SrZrAl2O6 (R32): setting the band gap by changing the pressure

For SrZrAl2O6 (R32), the pressure is changed until the band gap is 4.131 eV, within 0.005 eV. All runs are done with LAK in VASP. Relaxation of the structures was done earlier, with PBE. Only the values 0, 3, 6 and 12 GPa can be sampled in the calculations.

At 0 GPa, the first run gives 4.034 eV.

Run one used the outermost setting, and the value came out too low. The remaining settings are all on one side. The search moved to 6 GPa. This run gave 4.078 eV.

A straight line through the last two runs reaches the target at about 13.2 GPa. The nearest available setting is 12 GPa, which gives 4.130 eV.

This value is close enough to the target. The search is complete after three runs.